### Adjustment of share of Cl replaced by Br to obtain a given lattice parameter a in Li6VCl8 (Fm-3m)

This section determines the share of Cl replaced by Br at which the lattice parameter a of Li6VCl8 (Fm-3m) reaches 10.410 Å, within 0.030 Å. The question is answered by calculations with r2SCAN in VASP 6.6.1. Calculations can be performed only at the following settings: 0, 25, 87.5 and 100 %.

A first calculation is carried out at 87.5 % and returns 10.839 Å.

As the value is too high and the direction of change is not yet known, a second run at 100 % is performed, with a result of 10.908 Å.

The last two runs, joined by a straight line, indicate the target at roughly 10 %. The closest setting that can be used is 0 %, where the result is 10.211 Å.

According to a linear estimate from the last two runs, the target lies at about 29 %. The calculation is carried out at 25 %, the nearest available setting, and produces 10.423 Å.

This agrees with the target within the tolerance, so no further calculation is required.